**How the biaxial strain in the (0001) plane can bring Ba2LaSbO6 (R-3) to a wanted band gap**

In this section I look for the biaxial strain in the (0001) plane that brings the band gap of Ba2LaSbO6 (R-3) to 6.20 eV, within 0.02 eV, with calculations done in GPAW at the PBE0@PBE level. All calculations were done on structures that had previously been relaxed with PBE. Only the settings -2, -1, 0, +1 and +2 % were available for the runs.

The first run, at +2 %, gives 6.07 eV.
A value below the target was obtained in the first run, which used a setting at one end of the range. The search is therefore continued on the one remaining side, with 0 %. The result is 6.32 eV.
According to a straight line through the last two points, the target lies at about +1.0 %. The nearest setting that can be used is +1 %, which gives 6.20 eV.
This meets the target of 6.20 eV within the tolerance, which brought the search to an end.